We sought the pressure at which the volume per atom of TiPbSO2 (Amm2) reaches 15.807 Å³ within 0.100 Å³, using CHGNet 0.3.0 calculations in the chgnet package. Calculations are available only at the following settings: 0, 4, 8 and 12 GPa.

We began at 0 GPa, which yields 16.836 Å³. Because pressure lowers the volume per atom, a value that is too high indicates on which side the target lies. The next run was therefore made at 4 GPa and yielded 15.784 Å³.

This agrees with the target of 15.807 Å³ within the tolerance, and the search ends after two runs. By interpolation, the setting that would give exactly 15.807 Å³ is estimated at about 3.91 GPa.